We look for the strain along [001] under uniaxial stress at which ZrHfTiGeO8 (I-4) has a transverse strain of -0.155 %. A deviation of up to 0.030 % is accepted. Each run is a PET-MAD-S 1.6 calculation with UPET 0.3.1. Runs can be done at -1.5, -0.75, +0.75 and +1.5 % and nowhere else. Any answer has to come from one of these settings.

We start at +1.5 %. The result is -0.325 %. The last result is too low. The relevant physics is that a crystal that is stretched in one direction usually shrinks across it. -0.75 % lies on the side this suggests. Its result is 0.156 %. Drawing a straight line through the last two results gives about +0.70 %. The next run is at +0.75 %, the nearest option. The result is -0.168 %. The result falls within the tolerance. The search is done, with three runs in total.